**Dependence of the density of Cu3SbS4 (I-42m) on pressure**

The pressure required for Cu3SbS4 (I-42m) to have a density of 5.25 g/cm³, within a tolerance of 0.03 g/cm³, is found through a series of PBEsol calculations in the unnamed code. Runs can be carried out at 0, 4, 8 and 12 GPa, and at no other setting.

At 0 GPa, the initial run gives 4.83 g/cm³. The value obtained so far is too low. Since pressure raises the density, the next run uses 8 GPa, which gives 5.23 g/cm³. This is within the tolerance, and the search ends after two runs.